**A search over the strain along [11-20] under uniaxial stress for a target density of ZrHfNi6 (P-6m2)**

We seek the strain along [11-20] under uniaxial stress at which ZrHfNi6 (P-6m2) has a density of 9.76 g/cm³. A deviation of 0.01 g/cm³ is accepted. The density is calculated with PBE, using Quantum ESPRESSO. Only the settings 0, +1, +2 and +3 % can be computed. Values between them are not available.

The first run, at 0 %, gives 9.87 g/cm³.
So far the result is too high. It is known that stretching a crystal usually lowers its density. The search therefore moves to +2 %. The value there is 9.80 g/cm³.
A straight line through the two latest results suggests about +3.1 %. Since +3 % is the nearest setting, we run there. It gives 9.76 g/cm³.
This lies within the tolerance of the target, so the search ends.

The table below lists all runs described above, in the order in which they were made.

```
strain (%)  density (g/cm³)
0                      9.87
2                      9.80
3                      9.76
```